Finding the biaxial strain in the (110) plane that gives MgTlH3 (cubic perovskite) a chosen volume per atom

Using PBE in VASP 6.6.1, we look for the biaxial strain in the (110) plane that brings the volume per atom of MgTlH3 (cubic perovskite) to 13.2 Å³, with a tolerance of 0.1 Å³. The available settings are limited to 0, +1, +2 and +3 %.

We start at +3 % and get 13.8 Å³. Our current value is too high, and stretching a crystal usually gives it more volume. The search therefore moves to +1 %, which gives 13.4 Å³. The last two runs, joined by a straight line, put the target at roughly 0.0 %. At 0 %, the closest setting to that, the result is 13.2 Å³. That is within the tolerance, so the search ends here.